We seek the biaxial strain in the (100) plane at which Ta3NbO10 (Cm) has an in-plane stress of -2.2 GPa (tolerance 0.5 GPa). The in-plane stress is calculated with PET-OMat-S, using UPET 0.3.1. The runs are restricted to -1.5, -0.75, +0.75 and +1.5 %, and no other settings are available.

The first run, at +0.75 %, gives 2.9 GPa. So far the result is too high, and more stretching needs more tensile stress. This points to -0.75 %, where we obtain -2.4 GPa. This falls within the tolerance, which ends the search. Interpolation between the runs puts the exact value of -2.2 GPa at about -0.693 %.